**Searching crystals that contain aluminium for a crystal with a given maximum zone-centre phonon frequency without LO shift**

Our aim is a crystal with a maximum zone-centre phonon frequency without LO shift of 358.10 cm⁻¹, within 20.00 cm⁻¹, among 8 crystals that contain aluminium. We calculate candidates one after the other with MACE-MPA-0 in MACE 0.3.16. Earlier calculations give the volume per atom for each candidate, as the table lists.

| candidate | structure | volume per atom (Å³) |
|---|---|---|
| Al4CuIr | I422 | 15.3 |
| Al2InBAs4 | Cm | 22.6 |
| GaAlN2 | P4/mmm | 9.1 |
| TiTaAl2 | P4/mmm | 16.4 |
| SrHfAl2O6 | R32 | 10.5 |
| Ti2AlAuO6 | Pmm2 | 14.4 |
| LaLu2AlO6 | I4/m | 13.1 |
| NbAl2Ru3 | P4/mmm | 14.5 |

Earlier results for crystals that contain aluminium show that those with a larger volume per atom mostly have a lower maximum zone-centre phonon frequency without LO shift, and this guides the choice. For TiTaAl2, the first candidate, we get 284.42 cm⁻¹. The last value lies below the target, so the next candidate needs a smaller volume per atom. We choose NbAl2Ru3 (14.5 Å³), which gives 346.01 cm⁻¹. The result identifies this crystal as the one sought, which completes the search.